At which thickness of a film with (110) faces does the mean nearest-neighbour distance of ZnTe (zinc blende) reach 2.6448 Å, within 0.0010 Å? Calculations with PBE in GPAW answer this. Runs can only be done at 6.6, 10.9, 15.3 and 19.7 Å. Nothing in between is available.

The first run, at 10.9 Å, gives 2.6304 Å.
Too low so far, and one run alone gives no direction. At 6.6 Å, the second run yields 2.6221 Å.
The last step went the wrong way, so the next run is at 15.3 Å, on the other side. It gives 2.6394 Å.
The last step went the right way but not far enough, so the next run is at 19.7 Å. It gives 2.6452 Å.
The target of 2.6448 Å is met within the tolerance, and the search finishes after four runs.